Task: find the pressure at which the lattice thermal conductivity at 300 K of LiZnP (half-Heusler) reached 27.32 W/(m K), within 1.00 W/(m K). Calculations were run with PBEsol in VASP. Only the settings 0, 4, 8 and 12 GPa were available for runs.

First run at 0 GPa: 10.17 W/(m K).

The first run had used a setting at one end of the range, and its result was too low. Only settings on one side were left, so 4 GPa came next. It gave 15.83 W/(m K).

The last two results, joined by a straight line, put the target near 12.1 GPa. The next run was at 12 GPa, the closest available, and gave 30.28 W/(m K).

The results at 4 GPa and 12 GPa lay on either side of the target. A run at 8 GPa, between the two, gave 22.81 W/(m K).

No setting met the target of 27.32 W/(m K). The neighbouring settings 8 GPa and 12 GPa bracketed it, but neither result was within the tolerance. The closest was 12 GPa, with 30.28 W/(m K). A straight line between the two results reached the target at about 10.4 GPa.

Each run described above is listed here in the order it was done.

```
pressure (GPa),lattice thermal conductivity at 300 K (W/(m K))
0,10.17
4,15.83
12,30.28
8,22.81
```